The 11 crystals of four elements considered here are calculated one at a time with PBE in the unnamed plane-wave code, until one gives an effective electron mass of 0.426 mₑ within 0.020 mₑ.

The band gap of each candidate is known from earlier calculations and is listed below.

| candidate | structure | band gap (eV) |
|---|---|---|
| AlGaWO6 | P-42_1m | 1.38 |
| SrHfAl2O6 | P4/mmm | 2.17 |
| Zn4Cd4SeS7 | P3m1 | 1.15 |
| Zn3CdSeS3 | Amm2 | 1.01 |
| Zn4SiGeO8 | I-4 | 2.23 |
| GaInAsP | I2_12_12_1 | 0.30 |
| Zn3Cd2PbSe6 | Cm | 1.23 |
| YSc2InN4 | R3m | 0.79 |
| Na6CuAuO4 | Cmmm | 1.50 |
| SrBiSbO6 | P312 | 1.61 |
| Sc6AlGa3N10 | Amm2 | 0.44 |

Earlier results for crystals of four elements show that those with a larger band gap mostly have a larger effective electron mass. This guides the choice of candidate.

1. Starting with AlGaWO6, one obtains 0.736 mₑ.
2. The value lies above the target, so YSc2InN4, whose band gap of 0.79 eV is smaller, is calculated next, giving 0.420 mₑ.

This crystal meets the target within the tolerance and is the one sought, found after two runs.